Calculations with HSE06@PBE in GPAW 26.7.0 are used to find which of 10 films with (001) faces has an ionisation energy of 8.8 eV to within 0.1 eV, treating one candidate at a time. The crystal structures had been relaxed with PBEsol beforehand.

Earlier calculations provide the band gap for every candidate. These values are given in the following table.

| candidate | crystal structure | film | band gap (eV) |
|---|---|---|---|
| NbGaO4(001) | C2/m | 12.6 Å | 5.4 |
| SiGe(001) | C2/c | 5.6 Å, H-capped | 2.8 |
| Li2HIO(001) | Pnma | 6.5 Å | 4.9 |
| RuSe2(001) | Pa-3 | 11.9 Å | 1.2 |
| Ca3Mo3Se4O8(001) | – | 8 Å, Se at the surface | 2.1 |
| Na3PSeS3(001) | – | 14 Å, Se at the surface | 3.2 |
| KClO4(001) | Pnma | 7.3 Å | 7.6 |
| HfGeO4(001) | I4_1/a | 10.4 Å | 5.6 |
| NaBr(001) | rock salt | 14.8 Å | 5.4 |
| AlGaO3(001) | C2/m | 16.7 Å | 3.7 |

Among films with (001) faces, earlier results indicate that a larger band gap mostly goes with a higher ionisation energy. The search uses this as a guide.

The first crystal taken up is Ca3Mo3Se4O8(001), and its ionisation energy is found to be 6.2 eV. Because the result lies below the target, the choice falls on a crystal with a larger band gap, namely HfGeO4(001) (5.6 eV). The calculated value is 8.9 eV. This lies within the tolerance, and the crystal is accordingly the one being looked for.